## Finding the biaxial strain in the (010) plane that gives Mn2CuBiTe4 (Cm) a chosen volume per atom

Here we want to know what biaxial strain in the (010) plane brings the volume per atom of Mn2CuBiTe4 (Cm) to 33.374 Å³, within a tolerance of 0.060 Å³. Each step is a calculation with PBE using GPAW. You cannot pick any value you like here. Runs are possible at 0, +1.5, +3 and +4.5 %, and at no other settings.

Starting at 0 %, the result is 32.932 Å³. So far the value is too low. Since stretching a crystal usually gives it more volume, the next setting should lie on the side this points to, so we try +3 %. It gives 33.805 Å³. From the last two runs, a linear estimate puts the target at roughly +1.5 %. We take +1.5 %, the nearest available setting, and obtain 33.335 Å³. This result is close enough to the target of 33.374 Å³, and the search stops here after three runs.